I want the biaxial strain in the (100) plane at which Na6CdSn2 (C2/m) has a mean nearest-neighbour distance of 3.0214 Å, to within 0.0010 Å. The runs are PET-MAD-S 1.6 calculations in UPET 0.3.1. Runs are possible at -3, -2, -1 and 0 % only, so I have to work with those points.

I start at 0 %, which gives 3.0386 Å.
The value so far is too high. Since stretching a crystal usually moves its atoms apart, I moved to −2 %, which gives 3.0214 Å.
This is close enough to 3.0214 Å, and the search ends.